Problem: at which biaxial strain in the (010) plane does the mean nearest-neighbour distance of ZrTa3WC5 (Cm) reach 2.2183 Å, within 0.0007 Å? I answer this with MACE-MPA-0 calculations in MACE 0.3.16. I can only carry out calculations at -0.75, 0, +0.75 and +1.5 % and at no other setting.

I start at 0 %, which gives 2.2114 Å. +0.75 % is the next setting I try, because the value is too low and stretching a crystal usually moves its atoms apart. It yields 2.2161 Å. That moved toward the target but fell short. I continue to +1.5 % and get 2.2180 Å. I am now within the tolerance of the target and stop after three runs.